**Band gap of LaSO (Cmce) as a function of strain along [100] under uniaxial stress**

We search for the strain along [100] under uniaxial stress that brings the band gap of LaSO (Cmce) to 1.318 eV ± 0.007 eV, using PBEsol+D3(BJ) in VASP 6.6.1. Structure relaxation had been done beforehand with PBEsol. Only -1.5, -0.75, 0, +0.75 and +1.5 % can be used as settings for the runs.

A first calculation at +1.5 % returns 1.287 eV. Too low a value from the first run, made at the outermost setting, leaves one side to search. Running 0 % next yields 1.359 eV. The last two runs, joined by a straight line, point to about +0.85 %. At +0.75 %, the nearest setting available, the result is 1.323 eV. With the result this close to 1.318 eV, within the tolerance, no further runs are needed. The search took three runs.